We are looking for a crystal among 14 crystals that contain nitrogen whose transverse speed of sound is 2.56 km/s to within 0.07 km/s. The transverse speed of sound is calculated for one candidate after another, using SevenNet-0 in SevenNet.

For each candidate we already know the mean atomic mass, as the following table shows.

| candidate | structure | mean atomic mass (u) |
|---|---|---|
| Ti3Nb2N5 | R-3m | 40 |
| TaNbCN | P-6m2 | 75 |
| TiNbCN | P3m1 | 42 |
| Al2PN | R3m | 25 |
| NbW2CN2 | P3m1 | 83 |
| Sc3InN4 | P4/mmm | 38 |
| Hf2VCN2 | P-3m1 | 75 |
| TaNb5N6 | Imm2 | 61 |
| Zr7VN8 | P-3m1 | 50 |
| HfN | rock salt | 96 |
| Mg2TaN3 | C2/m | 45 |
| HfNbN2 | P-3m1 | 75 |
| Ti4WN5 | Immm | 45 |
| SrCaNF | R3m | 40 |

Earlier results for crystals that contain nitrogen show that those with a higher mean atomic mass mostly have a lower transverse speed of sound. We used this to guide our choice of candidates. Our first choice is TaNbCN, with a calculated transverse speed of sound of 3.33 km/s. Since we are above the target, we look for a higher mean atomic mass. For HfN it is 96 u, and the result is 2.61 km/s. This crystal fulfils the target of 2.56 km/s. It is the one we were looking for, found after two runs.